Which of 10 crystals of space group P2/m has a shear modulus of 143.21 GPa, within 5.00 GPa? The shear modulus is calculated for one candidate at a time, with PET-OMAD-S in UPET.

Earlier calculations give the volume per atom of each candidate. The table lists them.

| candidate | volume per atom (Å³) |
|---|---|
| ZrTa5C6 | 11.181 |
| YScAlN3 | 11.335 |
| LuScIn2N4 | 12.259 |
| ZrHf2TiN4 | 11.016 |
| Cu3PtSn4 | 18.775 |
| Au3PtSn4 | 21.725 |
| Ag3PtSn4 | 21.824 |
| SrHf5 | 23.912 |
| NbMo3 | 15.801 |
| TiNbMo2 | 15.834 |

We can use a trend here. Earlier results for crystals of space group P2/m show that the shear modulus is mostly lower where the volume per atom is larger. This points to the next candidate. The search begins with NbMo3. It gives 80.32 GPa. The value is below the target. Next is ZrHf2TiN4, with a smaller volume per atom of 11.016 Å³. It gives 146.57 GPa. It meets the tolerance. This crystal is the answer, found after two runs.